Determination of the pressure at which Kr (fcc) reaches a target band gap

This search determines the pressure that brings the band gap of Kr (fcc) to 6.90 eV, within 0.03 eV. Calculations use LDA and are performed in Elk. The geometries are those obtained from an earlier relaxation with HSE06+D3. Runs are available only at the following settings: 0, 2, 4, 6 and 8 GPa.

Run 1, at 0 GPa: 6.78 eV. First run: boundary setting, value too low. Consequently only one direction is open. The next run, with 4 GPa, returns 6.96 eV.

A straight line through the two most recent results crosses the target at approximately 2.7 GPa. Calculated at 2 GPa: 6.83 eV. Between 2 GPa and 4 GPa, two neighbouring settings, the computed value passes through the target of 6.90 eV. Neither run lies within the tolerance, however. The nearest value, 6.96 eV, belongs to 4 GPa. A linear fit through both results reaches the target at about 3.1 GPa.

All runs described above are listed below in order of execution.

<table>
<tr><th>pressure (GPa)</th><th>band gap (eV)</th></tr>
<tr><td>0</td><td>6.78</td></tr>
<tr><td>4</td><td>6.96</td></tr>
<tr><td>2</td><td>6.83</td></tr>
</table>